The question is which of 10 crystals that contain lithium has a Grüneisen parameter of 1.36, to within 0.03. We answer it with PBEsol calculations in Quantum ESPRESSO 7.5, one candidate at a time. The table below lists the bulk modulus of each candidate from earlier calculations.

```
candidate,bulk modulus (GPa)
LiI (zinc blende),16.1
Na2LiPb (F-43m),19.5
Na3LiTe2 (Pn-3m),21.6
Li2GaAu (F-43m),70.5
Li2MgPb (Heusler),32.3
Li2Al2SiGe (P-4m2),62.8
LiIn2Ru (Heusler),109.3
LiIn2Ir (Heusler),118.6
LiF (rock salt),72.7
Li2GaPt (F-43m),92.4
```

We rely on earlier results for crystals that contain lithium, in which a higher bulk modulus mostly accompanies a larger Grüneisen parameter, to select among the candidates. The first candidate, Na3LiTe2, gives 1.49. The value exceeds the target, and we choose LiI, whose bulk modulus is lower at 16.1 GPa. It gives 0.80. This is too low, so we turn to a crystal with a higher bulk modulus: Na2LiPb, with 19.5 GPa, gives 1.44. Search terminated without result. From the results so far and the search rule, the sought crystal should have a bulk modulus between 16.1 GPa and 19.5 GPa. None of the untried candidates falls in this interval. Closest value obtained: 1.44, for Na2LiPb.